Goal: find, among 11 crystals that contain molybdenum, a crystal whose maximum zone-centre phonon frequency without LO shift is 448.73 cm⁻¹ give or take 20.00 cm⁻¹. Method: PET-MAD-S 1.6, code: UPET 0.3.1, one crystal per run. For each candidate, the mean nearest-neighbour distance is known from earlier calculations and is given in the following table.

| candidate | structure | mean nearest-neighbour distance (Å) |
|---|---|---|
| Nb2Mo3N5 | P-6m2 | 2.196 |
| WMo3 | Pmma | 2.737 |
| NiMo | Pmma | 2.584 |
| HfNbMo2 | P2/m | 2.786 |
| VMoC | I-4m2 | 1.989 |
| RuMo2 | I4/mmm | 2.661 |
| W3Mo4 | C2/m | 2.735 |
| Nb3Mo3C2N4 | P-3m1 | 2.204 |
| Mg2MoN2F | P-6m2 | 1.976 |
| HfMoO5 | Cm | 1.838 |
| W3MoSi7Ge | Cm | 2.592 |

Among crystals that contain molybdenum, a larger mean nearest-neighbour distance mostly goes with a lower maximum zone-centre phonon frequency without LO shift, according to earlier results. This tells us where to look first. The first candidate is Mg2MoN2F. Its maximum zone-centre phonon frequency without LO shift comes out as 646.16 cm⁻¹. The result is above the target. We move to a larger mean nearest-neighbour distance and pick Nb3Mo3C2N4 (2.204 Å), which gives 584.81 cm⁻¹. The linear estimate says a mean nearest-neighbour distance of about 2.710 Å. We pick W3Mo4, whose mean nearest-neighbour distance of 2.735 Å is the closest available, and obtain 216.62 cm⁻¹. The result is below the target. We move to a smaller mean nearest-neighbour distance and pick W3MoSi7Ge (2.592 Å), which gives 436.92 cm⁻¹. That is within the tolerance, so this is the crystal we were looking for.